Which of 11 crystals that contain silicon has a formation energy of 0.46 eV/atom, within 0.05 eV/atom? The formation energy is calculated with PBEsol in GPAW 26.7.0, one candidate at a time.

In the following table, the volume per atom known from earlier calculations is shown for each candidate.

| candidate | structure | volume per atom (Å³) |
|---|---|---|
| Be2Fe2CoNiSi2 | P-4m2 | 9.560 |
| Nb3Si3C5 | Cm | 10.523 |
| Si11Sn | P3m1 | 21.122 |
| InSi | wurtzite | 25.919 |
| ZrPtSi4 | Amm2 | 15.235 |
| ZrTi3Si3Ge | Pm | 15.547 |
| InAu4Si | C2 | 18.160 |
| Cu2HgSiO4 | Pmn2_1 | 11.913 |
| Zr2VRu3Si3 | Amm2 | 14.849 |
| Ti3SiGe4 | P-43m | 23.732 |
| W3Si4Ge2 | Fmm2 | 13.919 |

For crystals that contain silicon, a higher formation energy has mostly been found together with a larger volume per atom in earlier results, and candidates are chosen on this basis.

The first crystal calculated is ZrPtSi4, with a formation energy of −0.36 eV/atom. The value falls short of the target. Next, Ti3SiGe4 is chosen for its larger volume per atom (23.732 Å³), and 0.49 eV/atom is obtained. The crystal looked for is thus identified, its result matching the target of 0.46 eV/atom.